InAlSb2 (P-4m2) with the share of Sb replaced by As varied to match a required volume per atom

Using PET-OMAD-S in UPET, we searched for the share of Sb replaced by As at which the volume per atom of InAlSb2 (P-4m2) equalled 31.81 Å³ within 0.30 Å³. Runs could be carried out only at 0, 25, 50, 75 and 100 %, so the search was restricted to these settings.

We began at 25 % and obtained 29.99 Å³. As the first value was too low and its trend unknown, a second run was made at 75 %, which gave 26.87 Å³. That step moved away from the target, so we turned to 0 %, on the other side, and obtained 31.72 Å³. With the result inside the tolerance around the target of 31.81 Å³, the search finished after three runs.